Finding the pressure for a set lattice parameter a in Sr2HfNbO6 (P4/mmm)

The task is to find the pressure that brings the lattice parameter a of Sr2HfNbO6 (P4/mmm) to 4.000 Å, within 0.003 Å. Each run uses PBEsol in the unnamed code. Only the settings 0, 3, 6 and 9 GPa are available for this search.

A first run at 0 GPa returns 4.061 Å.

The current value is too high. It is known that pressure usually shortens the lattice parameters. This points the search to 3 GPa, and the run there gives 4.039 Å.

A linear estimate from the last two runs puts the target near 8.3 GPa. The run at 9 GPa, the closest setting available, gives 4.000 Å.

This result is close enough to 4.000 Å, and the search ends after three runs.